**Screening barium-doped crystals that contain oxygen for a target maximum gap near the Fermi level**

Of 9 barium-doped crystals that contain oxygen, the aim was to identify one with a maximum gap near the Fermi level of 4.1 eV, to within 0.1 eV. The maximum gap near the Fermi level was obtained with PBE in Quantum ESPRESSO, candidate by candidate.

Before the search, the change in volume per atom of every candidate was available from earlier work, and these values were tabulated as follows.

| candidate | crystal structure | defect | change in volume (%) |
|---|---|---|---|
| LaNbO4 | I4_1/a | Ba-doped, cell of 24 atoms | 3.924 |
| CaTi2PbO6 | P4mm | Ba-doped, cell of 40 atoms | 0.267 |
| K2CaC2O6 | R-3m | Ba-doped, cell of 44 atoms | 1.584 |
| LaYAl2O6 | R32 | Ba-doped, cell of 40 atoms | 1.776 |
| Rb2Sn2O3 | R-3m | Ba-doped, cell of 28 atoms | -3.576 |
| KNbSO2 | P4mm | Ba-doped, cell of 30 atoms | -0.150 |
| La2O3 | P-3m1 | Ba-doped, cell of 30 atoms | 2.081 |
| SrCaTi2O6 | I-42m | Ba-doped, cell of 40 atoms | 1.089 |
| SrTiO3 | cubic perovskite | Ba-doped, cell of 40 atoms | 0.883 |

Among barium-doped crystals that contain oxygen, earlier results had shown that a larger change in volume per atom was mostly accompanied by a larger maximum gap near the Fermi level. I used this to choose the next candidate.

First, Ba-doped Rb2Sn2O3 was calculated, with a result of 1.0 eV. As the result lay below the target, Ba-doped SrCaTi2O6 was taken next for its larger change in volume per atom of 1.089 %, and it gave 2.1 eV. This was too low, so a crystal with a larger change in volume per atom was tried next: Ba-doped La2O3, with a change in volume per atom of 2.081 %. It gave 3.9 eV. The result was too low. A candidate with a larger change in volume per atom was therefore chosen, Ba-doped LaNbO4 at 3.924 %, and it gave 4.1 eV. It was thus the crystal the search had aimed at, and no further candidates were examined.